Which biaxial strain in its plane gives Mo2Se3S (single layer) a mean nearest-neighbour distance of 2.4586 Å, to within 0.0010 Å? Calculations with rSCAN in GPAW are used to find out. Consider only -1.5, -0.75, 0, +0.75 and +1.5 %, since runs at any other setting are not possible here.

We begin at 0 % and obtain 2.4644 Å.

The current result is too high. It is known that stretching a crystal usually moves its atoms apart. The search therefore moves to -0.75 %, which gives 2.4592 Å.

This lies within the tolerance, and the search ends.